Selecting a crystal with a set elastic constant C12 from crystals of space group P4mm

Task: find which of 9 crystals of space group P4mm has an elastic constant C12 of 77.0 GPa, within 3.0 GPa. The elastic constant C12 is calculated for one candidate at a time with PBE+D3(BJ) in VASP.

Earlier calculations give the mean nearest-neighbour distance of each candidate:

| candidate | mean nearest-neighbour distance (Å) |
|---|---|
| LuScI2O2 | 2.509 |
| TlSbO2 | 2.214 |
| Ca2H2BrCl | 2.504 |
| LuScBr2O2 | 2.431 |
| Bi2IBrO2 | 2.656 |
| Cu2ICl | 2.466 |
| GaCuO2 | 1.995 |
| CuSnO2 | 2.032 |
| MgPbO2 | 2.105 |

Earlier results for crystals of space group P4mm indicate that those with a larger mean nearest-neighbour distance mostly have a lower elastic constant C12, and the search uses this.

Starting with LuScBr2O2, the result is 41.9 GPa.

The result lies below the target, so the search moves to a smaller mean nearest-neighbour distance. TlSbO2, at 2.214 Å, gives 76.8 GPa.

This crystal is the one sought, and the search ends.